# Screening crystals that contain zirconium by effective electron mass

The task was to find, among 11 crystals that contain zirconium, one whose effective electron mass was 0.341 mₑ within 0.040 mₑ. Candidates were calculated one at a time with PBE in VASP.

From earlier calculations, the candidates had the following values of band gap:

```
candidate     structure  band gap (eV)
ZrHfCd2O6          I4/m            1.2
Sr3Zr2HfO9       P4/mmm            3.4
Mg4ZrN4           P-43m            2.4
CaZrTiPbO6        F-43m            2.5
ZrHfSi2Ge2N8         Pm            2.0
Zr3Hf2O10        I4/mmm            3.4
Zr3Ge3N8           Imm2            0.7
ZrPb3F10           Pmmm            3.2
Zr5SiN8            R-3m            0.8
ZrGeO4           P2_1/m            3.7
CaZrAl2O6           R32            3.7
```

For crystals that contain zirconium, a larger band gap had mostly come with a larger effective electron mass in earlier results, so the search followed that trend.

The effective electron mass of CaZrAl2O6, the first candidate, was 1.534 mₑ. To bring the value down, we picked Zr5SiN8, with a smaller band gap of 0.8 eV, and obtained 0.358 mₑ. With this result the crystal was identified, and the search was complete.